**Adjustment of pressure to reach the required volume per atom of Ti5Se4 (I4/m)**

Calculations with SOGGA in VASP were run to find the pressure that brought the volume per atom of Ti5Se4 (I4/m) to 16.20 Å³ within 0.06 Å³. The available runs covered 0, 2.5, 5 and 7.5 GPa, and nothing in between or beyond.

The search started at 0 GPa, which gave 17.29 Å³.

It was known that pressure lowers the volume per atom. As the current value was too high, the search moved to 5 GPa, which gave 16.50 Å³.

A straight-line estimate through the last two results gave roughly 6.9 GPa. Rounded to the nearest available setting, 7.5 GPa, this yielded 16.18 Å³.

The tolerance was met, and the search ended here.